**Screening crystals of space group P-4m2 that contain carbon for a target volume per atom**

The question is which of 14 crystals of space group P-4m2 that contain carbon has a volume per atom of 21.50 Å³, within 0.50 Å³. I calculate the volume per atom with PBEsol in the unnamed plane-wave code, one candidate at a time.

Each candidate's mean atomic mass, already known beforehand, is in the table below.

```
candidate    mean atomic mass (u)
Ge3C                        57.48
TaSiC2                      58.26
GePb2C                     124.76
GeSnC2                      53.84
Cd2Co3Ni3C2                 60.17
GeSn2C                      80.52
VWC2                        64.70
MoSiC2                      37.01
Mg2Co3Ni3C2                 42.55
TiTaC2                      63.21
V3C2F                       32.64
GeSiC2                      31.18
TiSiC2                      24.99
Fe3C2F                      35.09
```

For crystals of space group P-4m2 that contain carbon, earlier results show the mean atomic mass and the volume per atom mostly rising together. I use this to pick the next candidate. My first calculation is for V3C2F and gives 9.95 Å³. Since the result lies below the target, I pick GeSn2C, whose mean atomic mass is higher at 80.52 u. It gives 21.65 Å³. This lies within the tolerance, so the search ends with this crystal after two runs.